The question is which biaxial strain in the (0001) plane gives Ge (P6_3/mmc) a mean nearest-neighbour distance of 2.466 Å, to within 0.002 Å. I answered it with r2SCAN calculations in VASP. Runs are only available at -0.75, 0, +0.75 and +1.5 %.

Starting at 0 %: 2.454 Å. The value is too low, and since stretching a crystal usually moves its atoms apart, the next run uses +0.75 %. It gives 2.467 Å. That is within the tolerance, so the search stops here.